Question: which of 9 crystals that contain manganese has a maximum atomic spin moment of 2.78 μB, within 0.08 μB? We calculate the maximum atomic spin moment with PBEsol in the unnamed code, one candidate at a time. For every candidate, the density of states near the Fermi level is available from earlier calculations. They are listed below.

| candidate | DOS within 0.2 eV of the Fermi level (states/eV per atom) |
|---|---|
| ScMnBC (P4mm) | 0.69 |
| Mn2GaCo4Pb (R-3m) | 0.47 |
| MnFeP2 (Pmn2_1) | 0.62 |
| MnCrSb2 (Pnnm) | 0.57 |
| MnNi2Sb (Heusler) | 0.55 |
| MnRu2Ge (Heusler) | 0.61 |
| ScMnCo (Imma) | 0.93 |
| MnCoRuSi (F-43m) | 0.53 |
| V3Mn3Pb2 (Pm) | 0.83 |

Earlier results on crystals that contain manganese link the two properties. Where the density of states near the Fermi level is higher, the maximum atomic spin moment is mostly smaller, and this guides which candidate to try. Starting with V3Mn3Pb2, we get a maximum atomic spin moment of 2.05 μB. The result is below the target, so we move to a lower density of states near the Fermi level. ScMnBC has 0.69 states/eV per atom and gives 1.04 μB. ScMnBC moves us away from the target instead of toward it. The density of states near the Fermi level alone does not settle it. We go on searching. Since that is too low, we pick a crystal with a lower density of states near the Fermi level, namely Mn2GaCo4Pb at 0.47 states/eV per atom. It gives 2.81 μB. That fits, so the search stops with this crystal after three runs.